The question is which of 9 crystals of space group Cm has a mean nearest-neighbour distance of 1.3414 Å, within 0.0300 Å. The mean nearest-neighbour distance is calculated for one candidate at a time with MACE-MPA-0+D3(BJ) in MACE.

Values of mean atomic mass, already available for each candidate, are as follows.

| candidate | mean atomic mass (u) |
|---|---|
| ZnCd3TeSe2S | 90.0 |
| Cd5Te3Se2 | 110.3 |
| Hf2TiVO8 | 48.6 |
| AlInS3 | 47.6 |
| CdSn5O6 | 66.8 |
| Ga4Te2SeS | 80.6 |
| ZrHf5N6O3 | 74.4 |
| Bi3Sb3Te6SeS2 | 126.7 |
| Li3AuH4O4 | 23.8 |

Among crystals of space group Cm, earlier results indicate that a higher mean atomic mass mostly goes with a larger mean nearest-neighbour distance. The search uses this as a guide.

For Cd5Te3Se2, the first candidate, the result is 2.7100 Å. Since the value exceeds the target, the next candidate should have a lower mean atomic mass. The calculation for AlInS3, whose mean atomic mass is 47.6 u, gives 2.4107 Å. Because the result lies above the target, the choice falls on a crystal with a lower mean atomic mass, namely Li3AuH4O4 (23.8 u). The calculated value is 1.3305 Å. The crystal thus meets the target of 1.3414 Å, and the search concludes.